To find the biaxial strain in the (0001) plane at which the density of AlGaAsN (P3m1) is 5.003 g/cm³, within 0.010 g/cm³, I ran a series of calculations with PBEsol in VASP. Runs are possible only at -3, -2, -1 and 0 %, so that is the set of settings to choose from.

At 0 %, the first calculation came out at 4.799 g/cm³. The value so far was too low, and since stretching a crystal usually lowers its density, the next setting had to lie on the side that corrects this. I chose -2 %, which gave 4.933 g/cm³. A linear estimate from the last two runs gives roughly -3.0 %, and since -3 % is the nearest available setting, I ran that and obtained 5.008 g/cm³. Since this lies within the tolerance, the search was complete after three runs.